**Selecting from crystals that contain barium by band gap**

The search covers 14 crystals that contain barium. For each candidate, ABINIT calculates the band gap with PBEsol. The target is 0.427 eV, with a tolerance of 0.100 eV. The search uses the known mean atomic mass of each candidate, given below.

```
candidate,structure,mean atomic mass (u)
BaSrZrTiO6,Pmm2,46.0
Ba3SO2,I4/mmm,79.3
Ba2ZrTiO6,P4mm,51.0
Ba2TiPbO6,Pmm2,62.6
BaCaSn2O6,Pm,51.1
BaMoO4,I4_1/a,49.5
Ba2HfTiSe6,Fm-3m,97.5
BaCaHf2O6,Pm,63.0
BaAlSi,P-6m2,64.1
BaCaAsI,Pmm2,94.8
Ba2ZrTiO6,Fm-3m,51.0
Ba2TaBiO6,Fm-3m,76.1
Ba3HfSn2O9,P4/mmm,64.8
BaPb3,Cu3Au type,189.7
```

Among crystals that contain barium, a higher mean atomic mass mostly goes with a smaller band gap. The search uses this to choose the next candidate. The search starts with BaMoO4. The result is 4.021 eV. The value exceeds the target. A crystal with a higher mean atomic mass is chosen next: BaPb3, at 189.7 u. It gives 0.000 eV. The result lies below the target. The search moves to a lower mean atomic mass. The next candidate is Ba2HfTiSe6, with 97.5 u. It yields 0.000 eV. The value is too low. BaCaAsI is calculated next, because its mean atomic mass of 94.8 u is lower. The result is 0.512 eV. The sought crystal has been found. No further candidates are checked.